Locating the pressure that yields the required volume per atom in SrMnSi2 (I4/mmm)

Runs with MACE-MPA-0 in MACE 0.3.16 are used to determine the pressure at which SrMnSi2 (I4/mmm) has a volume per atom of 20.794 Å³, within 0.100 Å³. Results can only be obtained for 0, 2, 4 and 8 GPa.

Starting at 4 GPa, the result is 19.581 Å³. At this stage the result is too low. It is known that pressure lowers the volume per atom, so the search moved to 0 GPa, which gave 20.755 Å³. That is close enough to the target of 20.794 Å³, and the search stops after two runs.